The aim here is to find which of 12 crystals that contain oxygen has a net spin moment per atom of 0.36 μB within 0.03 μB, calculating the net spin moment per atom with PBE in ABINIT for one candidate at a time. Earlier calculations give the density of states near the Fermi level of every candidate, and these values are collected in the following table.

```
candidate                  DOS within 0.2 eV of the Fermi level (states/eV per atom)
MgOsO3 (R-3)                                                                   0.421
Ba2RuO4 (I4/mmm)                                                               0.458
TiNbPb2O6 (P4/mmm)                                                             0.254
TiFeO3 (R-3)                                                                   0.425
MgFeO3 (R-3)                                                                   0.595
MgCrO3 (cubic perovskite)                                                      0.726
LuScTi2O6 (P-3m1)                                                              0.456
NiO (rock salt)                                                                0.604
Sr2Ni2O5 (P4/mmm)                                                              0.934
GaCuO2 (P3m1)                                                                  0.415
CaRuO3 (cubic perovskite)                                                      0.487
NaNb2FeO6 (P4/mmm)                                                             0.598
```

Since earlier results for crystals that contain oxygen mostly pair a higher density of states near the Fermi level with a larger net spin moment per atom, candidates were chosen with this in mind. For MgOsO3, the first candidate, the calculated net spin moment per atom is 0.20 μB. Being too low, the result leads to MgFeO3, a candidate with a higher density of states near the Fermi level of 0.595 states/eV per atom. Its calculation gives 0.40 μB. The value is too high, which points to a crystal with a lower density of states near the Fermi level, and Ba2RuO4, whose density of states near the Fermi level is 0.458 states/eV per atom, yields 0.24 μB. To raise the value, the search moves to a higher density of states near the Fermi level and takes CaRuO3 (0.487 states/eV per atom), which gives 0.34 μB. That matches 0.36 μB within the tolerance, so this crystal is the one being looked for.